The aim was to find the pressure at which the density of SiO2 (P4_12_12) reached 2.666 g/cm³ within 0.030 g/cm³. This was determined from PBEsol calculations in VASP. The grid of settings comprised 0, 1.5, 3 and 6 GPa only.

A first calculation was made at 0 GPa and gave 2.228 g/cm³.

The value obtained so far was too low. Since pressure raises the density, the next run used 1.5 GPa, which gave 2.468 g/cm³.

A straight line through the last two runs reached the target at about 2.7 GPa. The nearest available setting was 3 GPa, which gave 2.646 g/cm³.

This was within the tolerance, and the search ended.